Finding the biaxial strain in the (001) plane that gives Si5Ge (I-4m2) the wanted mean nearest-neighbour distance

At which biaxial strain in the (001) plane does the mean nearest-neighbour distance of Si5Ge (I-4m2) reach 2.3563 Å, within 0.0008 Å? We answered this with calculations using Tersoff in LAMMPS. The available runs are restricted to -2.25, -1.5, -0.75 and 0 %, and intermediate settings were not computed.

A first calculation at −2.25 % yields 2.3448 Å. It is known that stretching a crystal usually moves its atoms apart. As the value so far is too low, the search turned to −1.5 %, where the result was 2.3502 Å. The last two runs, joined by a straight line, suggest roughly −0.65 %, and the nearest setting we could use, −0.75 %, yields 2.3558 Å. That is close enough to the target, 2.3563 Å, and the search stops here after three runs.